# Tuning the Debye temperature of LiCl (rock salt) through the share of Cl replaced by H

Using PBEsol in Quantum ESPRESSO 7.5, we seek the share of Cl replaced by H for which the Debye temperature of LiCl (rock salt) comes to 753.05 K, allowing a tolerance of 40.00 K. Because the runs could be performed only at 0, 25, 75 and 100 %, the search for the wanted value is restricted to these settings.

A first calculation at 100 % gives 1190.40 K. With the first run at a limit of the range and its value too high, the search could move in one direction only. It turned next to 25 %, and the result was 486.76 K.

A straight line through the last two runs reaches the target at about 53 %. The nearest available setting is 75 %, which gives 726.66 K. The result falls within the tolerance, which ends the search after three runs.